At what biaxial strain in the (001) plane does the mean nearest-neighbour distance of In2BP3 (I-4m2) reach 2.2967 Å within 0.0020 Å? Runs with AM05 in Quantum ESPRESSO 7.5 settle this. Calculations are available only at -3.6, -2.4, -1.2 and 0 %, so the answer must be chosen from these settings.

A first calculation at 0 % yields 2.3071 Å. Because stretching a crystal usually moves its atoms apart, a value that is too high calls for a move to -1.2 %. That setting gives 2.2957 Å. This meets the target of 2.2967 Å within the tolerance, and no further runs are needed.